The aim is to identify, among 10 crystals of space group Imm2 that contain arsenic, one with a lattice parameter a of 4.231 Å (within 0.030 Å), calculating candidates one after another with LDA in VASP 6.6.1. Already available for all candidates is the mean atomic mass, as listed here.

```
candidate	mean atomic mass (u)
Al2GaAsN2	37.8
In3AsP2	80.2
Al4GaAs5	55.2
Al3AsP2	36.3
GaIn2AsP2	72.7
TaNbAs2	105.9
B3SbAsP	43.3
Ga3AsP2	57.7
AlIn6Sb3As4	98.6
AlIn2AsP2	65.6
```

The choice of candidates was guided by earlier results for crystals of space group Imm2 that contain arsenic, in which those with a higher mean atomic mass mostly show a larger lattice parameter a.

To begin, Al4GaAs5 is taken, giving a lattice parameter a of 3.991 Å. Since the value falls short, a candidate with a higher mean atomic mass comes next. That is GaIn2AsP2 (72.7 u), which gives 4.072 Å. Since the value is below the target, the next choice is AlIn6Sb3As4, whose mean atomic mass is higher at 98.6 u. The result is 4.370 Å. From a straight line through the two most recent results, the target corresponds to a mean atomic mass of roughly 86.5 u. The nearest remaining candidate, In3AsP2 (80.2 u), gives 4.174 Å. At the end of the search, no candidate matched. The results so far, combined with the rule that guided the selection, narrow the expected mean atomic mass to values between 80.2 u and 98.6 u. No candidate left untried falls within these bounds. The closest result, 4.174 Å, was obtained for In3AsP2 over four runs in total.